The goal is an entropy at 298 K of 19.4 J/(K·mol of atoms), within 0.2 J/(K·mol of atoms), among 11 crystals of space group C2/m that contain oxygen. Each candidate is calculated in turn, using PBEsol in VASP.

For guidance, the known mean atomic mass of every candidate is listed here.

| candidate | mean atomic mass (u) |
|---|---|
| Ga2O3 | 37 |
| In2Cu3RhO6 | 52 |
| Lu2Si2O7 | 47 |
| Sc2Si2O7 | 23 |
| AlCu3Rh2O6 | 43 |
| AlGa2Cu3O6 | 38 |
| InCu3Rh2O6 | 51 |
| Al2InCu3O6 | 38 |
| Sc2O3 | 28 |
| TiO2 | 27 |
| GaIn2Cu3O6 | 49 |

Among crystals of space group C2/m that contain oxygen, a higher mean atomic mass has mostly gone with a higher entropy at 298 K in earlier results, and the search uses this as a guide.

1. A first run on In2Cu3RhO6 yields 22.7 J/(K·mol of atoms).
2. Above target, so we choose a lower mean atomic mass. AlGa2Cu3O6 (38 u) gives 19.4 J/(K·mol of atoms).

This crystal is the one sought, so the search ends after two runs.